This section searches 11 crystals that contain gallium for a band gap of 1.39 eV, within 0.08 eV. Calculations are done individually with VASP 6.6.1, using SCAN. The crystal structures had been relaxed with PBE before these calculations.

The table below gives the mean atomic mass for each candidate.

| candidate | structure | mean atomic mass (u) |
|---|---|---|
| Ga3In3AsP5 | Cm | 65.29 |
| GaPO4 | C222_1 | 27.45 |
| GaAlP2 | R3m | 39.66 |
| Al2Ga3As3P2 | R3m | 54.98 |
| Al2GaIn3N6 | Cm | 46.02 |
| GaInSbAs | R3m | 95.31 |
| GaIn2Sb2P | Imm2 | 95.64 |
| GaIr2Sb | P-6m2 | 143.98 |
| ScAl2GaIn2N6 | Cm | 40.19 |
| Y2GaN3 | P-3m1 | 48.26 |
| YGaSb2 | P3m1 | 100.54 |

Among crystals that contain gallium, a higher mean atomic mass has mostly been found together with a smaller band gap in earlier results. This trend is used to select candidates.

The search starts with GaInSbAs, which gives 0.00 eV. Since the value is below the target, Ga3In3AsP5 is chosen next for its lower mean atomic mass of 65.29 u. It yields 0.77 eV. The linear estimate is a mean atomic mass of about 41.12 u. Among the candidates not yet calculated, ScAl2GaIn2N6 is closest with 40.19 u. It gives 1.77 eV. Fitting a straight line to the last two points, the target corresponds to a mean atomic mass near 49.73 u. Y2GaN3, at 48.26 u, is the nearest candidate left and yields 1.41 eV. This crystal is the one sought, and the search ends.